I want to know at which biaxial strain in the (111) plane the strain normal to the plane of Pd (fcc) reaches −0.9 %, within 0.2 %. I answer this with r2SCAN calculations in GPAW. The available runs cover -1.5, -0.75, +0.75 and +1.5 % and nothing in between.

I start at −0.75 % and get 0.8 %.

At this point the value was too high, and it is known that a crystal that is stretched in a plane usually gets thinner across it. Following that, I tried +0.75 %, which gave −0.8 %. This result meets the target within the tolerance, and two runs were enough.